### Target in-plane stress of Ga2In3Sb5 (R3m): scan over biaxial strain in the (0001) plane

The task was to find the biaxial strain in the (0001) plane at which the in-plane stress of Ga2In3Sb5 (R3m) reached -1.2 GPa, within 0.2 GPa. This was answered with calculations using PBEsol in VASP. Runs were limited to -1.5, -0.75, +0.75 and +1.5 %, and the answer was sought among these settings only.

We started at -0.75 %, which gave -0.7 GPa.

The value at that point was too high. Since more stretching needs more tensile stress, the next run used -1.5 %, which gave -1.5 GPa. The search ended without a match. Between -1.5 % and -0.75 %, which are neighbours among the available settings, the result crossed -1.2 GPa, yet neither value was close enough. Of the two, -1.5 % was closer with -1.5 GPa. Interpolating linearly gave an estimate of about -1.22 %.